This section finds, by PET-OMat-S calculations in UPET, the strain along [010] under uniaxial stress at which the volume per atom of Si2GeO6 (C2) comes within 0.009 Å³ of 13.666 Å³. Calculations are available only at 0, +0.5, +1 and +1.5 %.

Run 1: +0.5 %, result 13.684 Å³. It is known that stretching a crystal usually gives it more volume. As the value so far is too high, the search continued with 0 %. The result was 13.637 Å³. The target 13.666 Å³ lies between the results for 0 % and +0.5 %, which are adjacent settings. Neither is within the tolerance. Of the two, +0.5 % is closer (13.684 Å³). A straight line between them gives about +0.31 % for the target.